For 11 crystals of four elements, r2SCAN calculations in VASP determine the effective electron mass one crystal at a time until one matches 0.26 mₑ within 0.02 mₑ. Earlier calculations give the minimum direct gap of each candidate, listed below.

| candidate | structure | minimum direct gap (eV) |
|---|---|---|
| YScIn2N4 | Pm | 1.61 |
| Ca6Bi3Br2Cl | P31m | 1.49 |
| CuCNO | P6_3mc | 1.74 |
| AlIn2SbP2 | I-4m2 | 0.80 |
| AlGa3Sb3P | Pmm2 | 0.51 |
| ScAgTeS | I2_12_12_1 | 1.72 |
| HfSnPb2O6 | P4mm | 3.10 |
| Si2GeSnO8 | Cmm2 | 3.29 |
| Zn2GaAgS4 | Pmn2_1 | 2.17 |
| Ba2LaNbO6 | C2/m | 3.70 |
| CaAlPO | P6_3mc | 3.49 |

This trend holds for crystals of four elements in earlier results: as the minimum direct gap gets larger, the effective electron mass mostly gets larger. It guides which candidate comes next.

1. First, we calculate ScAgTeS and obtain 0.74 mₑ.
2. Too high, so we choose AlGa3Sb3P, whose minimum direct gap is smaller at 0.51 eV. Its result is 0.15 mₑ.
3. A straight line through the last two results puts the target at a minimum direct gap of about 0.74 eV. Among the remaining candidates, AlIn2SbP2 comes nearest (0.80 eV), and it gives 0.10 mₑ.
4. The result for AlIn2SbP2 moves away from the target, against the rule of thumb, so the minimum direct gap is not all that counts. To raise the value, the next candidate is Ca6Bi3Br2Cl, with a larger minimum direct gap of 1.49 eV. It gives 0.26 mₑ.

That matches the target of 0.26 mₑ within the tolerance, and the search ends after four runs.